# A target longitudinal speed of sound among crystals that contain gallium

Which of 14 crystals that contain gallium has a longitudinal speed of sound of 6.933 km/s, within 0.200 km/s? The longitudinal speed of sound is calculated with PET-OMAD-S in UPET, one candidate at a time. The following table lists the known mean atomic mass of each candidate:

```
candidate            mean atomic mass (u)
AlGa4As2P3 (Cm)                      54.9
GaPt (P2_13)                        132.4
SrGa3Pt (I4mm)                       98.4
V2AlGaO8 (P-1)                       27.2
Ga3InTl4Se8 (P-42m)                 110.8
Ga5Sb4As (R3m)                       91.1
Sc3Ga2InN6 (C2/c)                    39.4
Sc2GaN3 (P-3m1)                      33.6
VGaC2 (P6_3mc)                       36.2
Ga3InAs4 (P-4m2)                     78.0
Al2Ga4As3P3 (P3m1)                   54.2
Al2Ga2InAs5 (Imm2)                   68.3
GaInSbN (Pmm2)                       80.1
Al2GaAs2P (I-4m2)                    50.8
```

In earlier results for crystals that contain gallium, those with a higher mean atomic mass mostly had a lower longitudinal speed of sound. This rule shapes which candidate comes next.

The first candidate is Al2GaAs2P. Its longitudinal speed of sound comes out at 5.635 km/s. The result is too low. The next pick is V2AlGaO8, with a lower mean atomic mass of 27.2 u. It returns 7.584 km/s. A straight line through the last two results puts the target at a mean atomic mass of about 35.1 u. Of the candidates left, VGaC2 comes nearest, at 36.2 u. It gives 6.844 km/s. That makes this crystal the answer. It took three runs to find it.